For Ga5InAs3P3 (P3m1), the question is which pressure brings the density to 4.809 g/cm³ within 0.020 g/cm³. Calculations with PBE in VASP 6.6.1 were used to find out. In practice, runs were possible at the following settings and no others: 0, 1.5, 3 and 4.5 GPa.

I started at 0 GPa, which gives 4.663 g/cm³. It is known that pressure raises the density. As the result up to this point was too low, this pointed towards 1.5 GPa, which gave 4.766 g/cm³. The last step went the right way but not far enough, so the next run was further on, at 4.5 GPa. It gives 4.952 g/cm³. The target is bracketed by the runs at 1.5 GPa and 4.5 GPa, and the run at 3 GPa, in between, gives 4.862 g/cm³. Although 4.809 g/cm³ falls between the results for the adjacent settings 1.5 GPa and 3 GPa, neither result is within the tolerance, so no suitable setting was found. The best available is 1.5 GPa, which gives 4.766 g/cm³. A linear estimate between the two places the target at about 2.2 GPa.